I wanted to find, among 12 germanium-doped crystals, one with a substitution energy of 4.333 eV give or take 0.200 eV. Each candidate was calculated in turn with MACE-MPA-0 in MACE.

I collected the change in volume per atom of the candidates from earlier calculations in this table:

```
candidate   crystal structure                      defect  change in volume (%)
Co3Sn2S2                 R-3m  Ge-doped, cell of 28 atoms                  -1.0
Mo3Sb7                  Im-3m  Ge-doped, cell of 40 atoms                  -0.6
CsBe2BO3F2                R32  Ge-doped, cell of 36 atoms                   1.7
Si2N2O                 Cmc2_1  Ge-doped, cell of 30 atoms                   1.3
BeAg2SnS4                 I-4  Ge-doped, cell of 32 atoms                  -1.8
InGaZnO4                  R3m  Ge-doped, cell of 28 atoms                   0.3
ZrO2                   P2_1/c  Ge-doped, cell of 24 atoms                   2.0
CaAlF5                   C2/c  Ge-doped, cell of 28 atoms                   3.5
AlIn3BiSb3                R3m  Ge-doped, cell of 32 atoms                   0.7
GaPt6Bi                P4/mmm  Ge-doped, cell of 32 atoms                   0.5
Al2SbP                    R3m  Ge-doped, cell of 28 atoms                  -1.4
SiC                      P3m1  Ge-doped, cell of 70 atoms                   2.3
```

In earlier results for germanium-doped crystals, the ones with a larger change in volume per atom mostly had a higher substitution energy, which is what I used here.

The first candidate is Ge-doped GaPt6Bi, and its substitution energy comes out as 0.700 eV. The value is too low, so Ge-doped SiC is tried next for its larger change in volume per atom of 2.3 %. It gives 4.361 eV. So this is the crystal I was looking for.